Search among crystals with the rock-salt structure for a target density

The search covers 9 crystals with the rock-salt structure. Density is calculated successively with PBEsol in VASP until a value within 0.400 g/cm³ of 12.391 g/cm³ is found. The following table lists the known mean atomic mass of each candidate.

```
candidate  mean atomic mass (u)
PtRh                     149.00
SrTe                     107.61
TaSb                     151.35
CaO                       28.04
BBi                      109.89
PtP                      113.03
TlF                      111.69
KI                        83.00
MnS                       43.50
```

Among crystals with the rock-salt structure, a higher mean atomic mass has mostly gone with a higher density in earlier results, and the search uses this.

Candidate 1: CaO, result 3.421 g/cm³.

Too low. Next candidate with a higher mean atomic mass: PtP (113.03 u), result 12.285 g/cm³.

Search complete: this crystal meets 12.391 g/cm³.